Selection of films with (001) faces that contain selenium by electron affinity

This entry searches 12 films with (001) faces that contain selenium for an electron affinity of 3.340 eV, allowing a deviation of 0.090 eV. Each candidate is calculated separately with HSE06@PBE in GPAW. These calculations start from structures that had been relaxed with PBEsol. Previous calculations have established the band gap of all candidates. The values are collected in the table that follows.

<table>
<tr><th>candidate</th><th>crystal structure</th><th>film</th><th>band gap (eV)</th></tr>
<tr><td>Si5Se2O8(001)</td><td>–</td><td>9 Å, Se at the surface</td><td>3.5</td></tr>
<tr><td>Sn2PbSe3(001)</td><td>–</td><td>9 Å, Sn at the surface</td><td>0.6</td></tr>
<tr><td>BaSe(001)</td><td>rock salt</td><td>16.4 Å</td><td>2.7</td></tr>
<tr><td>TlHgSe(001)</td><td>–</td><td>7 Å, Tl at the surface</td><td>1.0</td></tr>
<tr><td>Ta3In3Se4O8(001)</td><td>–</td><td>8 Å, Se at the surface</td><td>1.2</td></tr>
<tr><td>PbSe(001)</td><td>rock salt</td><td>12.2 Å</td><td>1.3</td></tr>
<tr><td>Bi2Se3(001)</td><td>Pnma</td><td>11.4 Å</td><td>1.6</td></tr>
<tr><td>BiSeCl(001)</td><td>Pnma</td><td>15.0 Å</td><td>2.4</td></tr>
<tr><td>BaSeS3(001)</td><td>P2_1/m</td><td>13.6 Å</td><td>2.0</td></tr>
<tr><td>Ge2PbSe3(001)</td><td>–</td><td>9 Å, Ge at the surface</td><td>1.1</td></tr>
<tr><td>CaSeO4(001)</td><td>I4_1/a</td><td>5.8 Å</td><td>5.7</td></tr>
<tr><td>CaSe(001)</td><td>rock salt</td><td>14.7 Å</td><td>3.2</td></tr>
</table>

For films with (001) faces that contain selenium, previous results indicate that the electron affinity is mostly smaller where the band gap is larger. The choice of the next candidate is based on this trend. The search begins with BiSeCl(001). Its electron affinity is calculated to be 3.997 eV. Being too high, this result points to a crystal with a larger band gap. The choice falls on Si5Se2O8(001) (3.5 eV), which yields 3.662 eV. A larger band gap is called for, as the last value was too high. For CaSeO4(001), with a band gap of 5.7 eV, the calculation gives 3.259 eV. Since this result is within the tolerance, the crystal in question is the one looked for.